Which of 10 crystals of space group Cm that contain phosphorus has a density of 4.02 g/cm³, within 0.06 g/cm³? We calculated the density with PET-OMat-S+D3(BJ) in UPET, one candidate at a time. Below, each candidate is listed together with its known mean atomic mass.

| candidate | mean atomic mass (u) |
|---|---|
| Al5As4P | 46.56 |
| Ga5As4P | 67.93 |
| GaIn4AsP4 | 72.78 |
| AlGa2In2AsP4 | 59.49 |
| GaAsP2 | 51.65 |
| In5As4P | 90.48 |
| SiGeP2 | 40.67 |
| Ga2AsP | 61.34 |
| AlInSbP | 73.63 |
| AlGa2AsP2 | 50.55 |

The choice of candidates was guided by earlier results for crystals of space group Cm that contain phosphorus, in which a higher mean atomic mass mostly goes with a higher density. The first candidate, AlGa2In2AsP4, gives a density of 4.36 g/cm³. The value lies above the target. The next candidate, AlGa2AsP2, has a lower mean atomic mass of 50.55 u and gives 3.99 g/cm³. As this value matches the target within the tolerance, the search ends with this crystal, after two runs in total.